**Search over biaxial strain in the (0001) plane for a chosen strain normal to the plane in Sc2InN3 (P-3m1)**

The question is which biaxial strain in the (0001) plane gives Sc2InN3 (P-3m1) a strain normal to the plane of 0.655 %, within 0.100 %. It is answered by calculations with PBE, carried out in VASP. Calculations are available only at the following settings: -2.4, -1.2, +1.2 and +2.4 %.

The first setting tried is -2.4 %, and the value there is 1.198 %. It is known that a crystal that is stretched in a plane usually gets thinner across it. With the current value too high, the next run therefore uses -1.2 % and returns 0.593 %.

The result agrees with the target of 0.655 % within the tolerance, so the search stops here. Interpolated between the runs, the setting for exactly 0.655 % is about -1.32 %.